The question considered here is which of 12 crystals with the Heusler structure reaches a maximum zone-centre phonon frequency without LO shift of 107.8 cm⁻¹ to within 7.0 cm⁻¹. Calculations in MACE 0.3.16 with MACE-MPA-0 address it, candidate by candidate. Earlier calculations provide the volume per atom for every candidate. These values are collected below.

| candidate | volume per atom (Å³) |
|---|---|
| FePd2Ir | 14.998 |
| CsNa2Bi | 35.420 |
| MnCo2Ge | 11.801 |
| TiNi2Au | 13.723 |
| AlCu2Ru | 13.005 |
| Al2CuIr | 13.426 |
| AlCo2Ru | 12.513 |
| CuAu2Sn | 18.213 |
| Mg2MnIn | 19.983 |
| Lu2MgAl | 23.578 |
| Fe2CoRh | 12.740 |
| InNi2Ge | 14.518 |

In selecting candidates, use is made of the observation, based on earlier results for crystals with the Heusler structure, that a larger volume per atom is mostly associated with a lower maximum zone-centre phonon frequency without LO shift.

1. The calculation for Mg2MnIn, taken first, gives 189.9 cm⁻¹.
2. The result is above the target, which points to a crystal with a larger volume per atom. For Lu2MgAl, with a volume per atom of 23.578 Å³, the value obtained is 193.0 cm⁻¹.
3. The value obtained for Lu2MgAl moved in the wrong direction, indicating that the volume per atom is not all that governs the result. To lower the result, a candidate with a larger volume per atom is selected, namely CsNa2Bi (35.420 Å³). It yields 108.0 cm⁻¹.

The deviation from the target lies within the tolerance. This crystal is accordingly the one sought, found after three runs.